Among 10 crystals of space group Pmmm, we look for one with a density within 0.4 g/cm³ of 6.6 g/cm³. Calculations with SevenNet-l3i5 in SevenNet 0.13.0 are run for one candidate at a time. The following table gives the known mean atomic mass for each candidate.

<table>
<tr><th>candidate</th><th>mean atomic mass (u)</th></tr>
<tr><td>Nb2CN</td><td>53.0</td></tr>
<tr><td>Sn2Pb2N3F3</td><td>75.1</td></tr>
<tr><td>Fe2CoPt</td><td>91.4</td></tr>
<tr><td>NiCu3</td><td>62.3</td></tr>
<tr><td>KNaNbVO6</td><td>30.2</td></tr>
<tr><td>CdSiH3F3</td><td>25.1</td></tr>
<tr><td>HfTi2SiO8</td><td>35.9</td></tr>
<tr><td>FePd2Pt</td><td>115.9</td></tr>
<tr><td>Cu3Pd3Si2</td><td>70.8</td></tr>
<tr><td>NiPtW2</td><td>155.4</td></tr>
</table>

In crystals of space group Pmmm, as earlier results show, the density is mostly higher where the mean atomic mass is higher. This points to which candidate to take.

We begin with FePd2Pt. Its density comes out as 13.1 g/cm³. This is too high, so the next candidate should have a lower mean atomic mass: Nb2CN, with 53.0 u. It gives 7.8 g/cm³. From a straight line through the two latest results, we expect the target near a mean atomic mass of 38.8 u. The nearest remaining candidate is HfTi2SiO8, with 35.9 u, which gives 5.6 g/cm³. Across three runs, no crystal was found that meets the requirement. The reasoning is as follows: the rule and the results gathered so far point to a mean atomic mass between 35.9 u and 53.0 u, but none of the candidates still untried has a value in that window. The closest result was obtained for HfTi2SiO8, namely 5.6 g/cm³.